Goal: find the biaxial strain in the (0001) plane at which the volume per atom of ZrTi3N4 (R-3m) reaches 9.735 Å³, within 0.020 Å³. We run PBEsol calculations in VASP. The setup allows runs at -1.6, -0.8, 0, +0.8 and +1.6 % and at no other settings.

At 0 % the calculation returns 9.930 Å³. So far the value is too high, and stretching a crystal usually gives it more volume. This points to -0.8 % as the next setting. It gives 9.832 Å³.

The linear estimate from the last two runs points to -1.59 %. We run at -1.6 %, the closest setting we have, and get 9.735 Å³. This is within the tolerance, so the search stops here.